# Which of the crystals that contain gallium has the wanted maximum zone-centre phonon frequency without LO shift

The task is to find, among 13 crystals that contain gallium, one with a maximum zone-centre phonon frequency without LO shift of 357 cm⁻¹, to within 20 cm⁻¹. Each candidate is calculated separately with PET-OMAD-S in UPET 0.3.1. The table below lists the bulk modulus of each candidate, taken from earlier calculations.

```
candidate             bulk modulus (GPa)
Ga7BP8 (Pm)                        86.83
Sc2Al3Ga2N7 (Cm)                  215.56
Al3Ga3WO12 (R3)                   213.36
LiGaC (half-Heusler)              127.04
GaInTeS (Pmn2_1)                   28.79
Al3GaPN3 (P3m1)                   146.67
Al2Ga2InP5 (Imm2)                  76.86
Ga4Sb3P (P-43m)                    54.29
Ga3AsN2 (I-4m2)                   123.10
GaIn2Sb2P (I-4m2)                  50.09
Ga2InSb2As (I-4m2)                 49.31
BaSrAlGa3 (P3m1)                   38.55
Li3Ga2 (R-3m)                      38.55
```

Earlier data on crystals that contain gallium show a tendency that helps here. Those with a higher bulk modulus mostly also have a higher maximum zone-centre phonon frequency without LO shift, and the next candidate is chosen accordingly.

1. For Al3Ga3WO12, the first candidate, the calculated maximum zone-centre phonon frequency without LO shift is 860 cm⁻¹.
2. The value is too high. A lower bulk modulus should help, so Ga4Sb3P (54.29 GPa) is next. Its result is 306 cm⁻¹.
3. The last two points, on a straight line, reach the target at a bulk modulus near 68.93 GPa. The nearest candidate still untried is Al2Ga2InP5 (76.86 GPa), which gives 452 cm⁻¹.

After three runs, the search ends without a match. The results so far and the rule that guided the search place the wanted crystal at a bulk modulus between 54.29 GPa and 76.86 GPa, yet none of the untried candidates falls in that range. The closest result was that of Ga4Sb3P, at 306 cm⁻¹.